### Search for a target maximum zone-centre phonon frequency without LO shift among crystals of two elements

Which of 11 crystals of two elements has a maximum zone-centre phonon frequency without LO shift of 295.8 cm⁻¹, within 5.0 cm⁻¹? To answer this, the maximum zone-centre phonon frequency without LO shift is calculated for one candidate at a time with EAM in LAMMPS.

Earlier calculations give the mean nearest-neighbour distance of each candidate, as listed below.

| candidate | structure | mean nearest-neighbour distance (Å) |
|---|---|---|
| AlCu5 | C2/m | 2.54 |
| Ag2Pt3 | C2/m | 2.73 |
| CoNi3 | Cu3Au type | 2.49 |
| AlPd7 | Fm-3m | 2.76 |
| Ta3W4 | R3 | 2.75 |
| Ta6W | Fmmm | 2.81 |
| TiMo3 | Cmmm | 2.72 |
| Ni2Pd | Immm | 2.56 |
| FeAg | P4/mmm | 2.76 |
| Ag3Pt | P6_3/mmc | 2.81 |
| Al5Ni | P2/m | 2.63 |

Previous results show a trend within crystals of two elements: a larger mean nearest-neighbour distance mostly goes with a lower maximum zone-centre phonon frequency without LO shift. The search uses this to choose.

First in line is Ag3Pt. Its calculated maximum zone-centre phonon frequency without LO shift is 198.8 cm⁻¹. The value is below the target. Moving to a smaller mean nearest-neighbour distance, the search turns to Al5Ni (2.63 Å), which gives 390.7 cm⁻¹. Joining the last two results by a straight line gives a mean nearest-neighbour distance of roughly 2.72 Å for the target. With a mean nearest-neighbour distance of 2.72 Å, TiMo3 is the closest of those left, and its result is 292.5 cm⁻¹. With this value inside the tolerance, the search is complete after three runs.